Searching over the biaxial strain in the (110) plane for a wanted minimum optical phonon frequency of NiSi2 (fluorite)

The minimum optical phonon frequency of NiSi2 (fluorite) depends on the biaxial strain in the (110) plane. We look for the biaxial strain in the (110) plane that gives 287.2 cm⁻¹, within 2.0 cm⁻¹. For this we run HSE06 calculations in the unnamed code. Only a fixed set of settings is available. These are 0, +0.75, +1.5 and +2.25 %.

We begin with +2.25 %. This gives 275.9 cm⁻¹. The first run sits at one end of the available settings. Its value is too low. Settings on one side remain to be tried. Next comes +0.75 %, with a result of 299.6 cm⁻¹. Draw a straight line through the last two results. It meets the target near +1.53 %. The closest setting we can use is +1.5 %, which gives 287.3 cm⁻¹. This result matches 287.2 cm⁻¹ within the tolerance. So the search is complete.